For TiNb2VSe8 (C2/m), the maximum atomic spin moment is to be brought to 1.406 μB, within 0.005 μB, by choice of biaxial strain in the (001) plane. Each run is a calculation with PBEsol in GPAW. The calculations are restricted to the settings -0.75, 0, +0.75 and +1.5 %.

At 0 %, the first run yields 1.342 μB. This is too low. One run does not show which way to go, so a second run is made at +0.75 %. It gives 1.376 μB. A straight line through the last two runs reaches the target at about +1.41 %. The nearest available setting is +1.5 %, which gives 1.408 μB. The result lies within the tolerance, and the search stops here, after three runs.